12 films that contain caesium are candidates. Target density of states near the Fermi level: 0.514 states/eV per atom, within 0.050 states/eV per atom. Each is calculated in turn with PBEsol in GPAW 26.7.0. The mean nearest-neighbour distance of each candidate is known from earlier calculations.

```
candidate        crystal structure                    film  mean nearest-neighbour distance (Å)
Cs5K2Y7(10-10)                   –   8 Å, K at the surface                                 3.49
Cs2Rb(010)                    Fmmm                  18.9 Å                                 5.03
CsC8(10-10)                 P6/mmm                  12.9 Å                                 1.62
CsCoCuS2(100)                I-4m2                   5.7 Å                                 2.43
Cs5Na2Y7(10-10)                  –  8 Å, Na at the surface                                 3.51
CsCd2(110)                       –  8 Å, Cd at the surface                                 3.60
Cs2WCl6(110)                     –  7 Å, Cl at the surface                                 2.61
CsFe2As2(101)               I4/mmm                   7.2 Å                                 2.55
CsTaTe3(10-10)            P6_3/mmc                  13.8 Å                                 2.98
CsMnP(100)                  P4/nmm                   7.6 Å                                 2.62
Cs5Rb2Y7(10-10)                  –  8 Å, Rb at the surface                                 3.49
CsRb2(110)                       –  8 Å, Rb at the surface                                 4.90
```

Earlier results for films that contain caesium show that those with a larger mean nearest-neighbour distance mostly have a higher density of states near the Fermi level. This guides the choice.

1. Run 1 is CsRb2(110), with density of states near the Fermi level at 1.157 states/eV per atom.
2. This is too high, so a crystal with a smaller mean nearest-neighbour distance is taken next: Cs5Na2Y7(10-10), whose mean nearest-neighbour distance is 3.51 Å. It gives 1.547 states/eV per atom.
3. The result for Cs5Na2Y7(10-10) goes the wrong way. Mean nearest-neighbour distance does not decide everything. Search goes on. To bring the result down, CsC8(10-10) was tried, having a smaller mean nearest-neighbour distance of 1.62 Å. It gives 0.522 states/eV per atom.

That meets the target. The search ends with this crystal after three runs.